**Dependence of the maximum atomic spin moment of Fe2NiSi (F-43m) on pressure**

The target is a maximum atomic spin moment of 2.42 μB for Fe2NiSi (F-43m), within 0.01 μB. The corresponding pressure is located by a sequence of PBEsol calculations in VASP 6.6.1. Within the present scheme, calculations are possible exclusively at 0, 5, 10, 15 and 20 GPa.

The initial run is made at 20 GPa and yields 2.31 μB. The search began at an extreme of the available settings. The value obtained there was too low, which leaves only settings on one side. Of these, 15 GPa is taken next and gives 2.35 μB. Linear estimation from the last two results places the target near 6.3 GPa. The closest setting available is 5 GPa, where the value is 2.42 μB. This value meets the target of 2.42 μB within the tolerance, and no further run is needed.